At what pressure does Be3AlBi2P (P-6m2) reach a volume per atom of 19.835 Å³, within 0.100 Å³? I worked it out with PBE calculations in VASP 6.6.1. Keep in mind that I can only compute at 0, 2, 4 and 8 GPa.

I started at 0 GPa and got 20.105 Å³.
So far the value is too high. We know that pressure lowers the volume per atom, so the next setting I tried was 2 GPa. It gave 19.474 Å³.
So the search ends without a match. The neighbours 0 GPa and 2 GPa straddle 19.835 Å³, and neither is close enough. I would report 0 GPa, which gave 20.105 Å³, and note that a linear estimate places the target near 0.9 GPa.